Selecting among crystals of space group P-43m by shear modulus

The runs below search 12 crystals of space group P-43m for one with a shear modulus of 70.43 GPa, within 2.00 GPa. Candidates are taken in turn, and each is calculated with PBEsol in GPAW 26.7.0.

The table below shows the formation energy of every candidate, as known from earlier calculations.

| candidate | formation energy (eV/atom) |
|---|---|
| Ba4GeBr4 | -1.5632 |
| Li3NbS4 | -1.1302 |
| Ga3AlAs4 | -0.3357 |
| Ga4Sb3As | -0.1602 |
| Zn3CdO4 | -1.3213 |
| Si7C | 0.1717 |
| ZrHf3Pt4Ge4 | -0.9950 |
| Al4Sb3As | -0.1817 |
| AlGa3Sb4 | -0.1279 |
| Si7Ge | 0.0099 |
| Zn3CdSe4 | -0.6315 |
| Zn3CdS4 | -0.7680 |

Among crystals of space group P-43m, earlier results indicate that a higher formation energy mostly goes with a higher shear modulus, so the search was steered by the formation energy of each candidate.

For ZrHf3Pt4Ge4, the first crystal tried, the result is 65.75 GPa. Since the value lies below the target, the search moves to a higher formation energy and takes Zn3CdS4 (-0.7680 eV/atom), which yields 28.75 GPa. With Zn3CdS4, the result moved the wrong way despite the rule of thumb, so other factors besides the formation energy play a part. The search is continued. Being below the target, this calls for a higher formation energy. The next candidate is therefore Si7C, whose formation energy of 0.1717 eV/atom leads to 69.70 GPa. That result matches the target of 70.43 GPa, so this crystal is the one that was sought.